Goal: a surface energy of 0.75 J/m² (tolerance 0.04 J/m²) among 11 films that contain tin. Method: PBEsol in SIESTA, one candidate per run. The table below gives the mean nearest-neighbour distance of each candidate, taken from earlier calculations.

```
candidate       crystal structure    film  mean nearest-neighbour distance (Å)
WSn2(0001)                 P6_222   7.5 Å                                2.805
GeSn(10-10)             NiAs type  13.3 Å                                2.832
CuAuSn(001)                I4/mmm   6.5 Å                                2.709
SnO2(100)                    Pbcn   4.8 Å                                2.004
Cu2AuSn(110)                 Cmcm  10.0 Å                                2.589
PtSn(11-20)             NiAs type   8.2 Å                                2.689
Li3ZnSn(11-20)                R3m   9.1 Å                                2.658
LiMgSn(110)          half-Heusler   9.0 Å                                2.777
Ag3Sn(100)                   Pmmn   7.2 Å                                2.928
Sn4Pb(100)                  I-4m2   7.0 Å                                2.965
PtSn4(110)                   Ccce   8.4 Å                                2.710
```

For films that contain tin, earlier results show that a larger mean nearest-neighbour distance mostly goes with a lower surface energy, and I choose the next candidate on that basis. My first calculation was for Sn4Pb(100). It gave 0.48 J/m². The result is below the target. Next came LiMgSn(110), with a smaller mean nearest-neighbour distance of 2.777 Å, which gave 0.48 J/m². To bring the value up, I picked Cu2AuSn(110), with a smaller mean nearest-neighbour distance (2.589 Å), and got 1.05 J/m². The two latest results, joined by a straight line, point to a mean nearest-neighbour distance of roughly 2.688 Å. I chose PtSn(11-20), whose mean nearest-neighbour distance of 2.689 Å is closest, and got 1.39 J/m². Contrary to the rule of thumb, PtSn(11-20) lies further from the target. The mean nearest-neighbour distance is evidently not all that counts, and I went on with further candidates. To bring the value down, I picked PtSn4(110), with a larger mean nearest-neighbour distance (2.710 Å), and got 0.77 J/m². That matches the target of 0.75 J/m² within the tolerance, so this is the crystal I was after.